Among 11 crystals of space group P3m1, a crystal with a minimum direct gap of 0.834 eV, to within 0.090 eV, was sought. Candidates were calculated one after another with PBEsol, using GPAW 26.7.0. These calculations were performed on structures relaxed in advance with PBE. The mean atomic mass of each candidate was already known and is listed in the following table.

| candidate | mean atomic mass (u) |
|---|---|
| ZrHfSnO6 | 53.82 |
| CsAu3PCl | 131.71 |
| Ga3AlAs4 | 66.98 |
| Ba2SrTi3O9 | 43.32 |
| Al2InP3 | 43.62 |
| MgZn2HgS4 | 60.49 |
| Y2Sc3AlN6 | 35.31 |
| Zn3CdTe4 | 102.37 |
| HfTi3O8 | 37.51 |
| MgZnCdTe3 | 97.48 |
| GaAlP2 | 39.66 |

The choice of candidates was guided by earlier results for crystals of space group P3m1, in which the minimum direct gap was mostly smaller where the mean atomic mass was higher.

The first calculation, for Al2InP3, yielded 1.661 eV.

As the value exceeded the target, the next candidate was Ga3AlAs4, whose mean atomic mass was higher at 66.98 u. The result was 0.396 eV.

By a linear estimate from the two latest results, the target corresponds to a mean atomic mass of about 58.89 u. The closest remaining candidate, MgZn2HgS4 at 60.49 u, yielded 0.851 eV.

This crystal matched the target of 0.834 eV, and the search ended after three runs.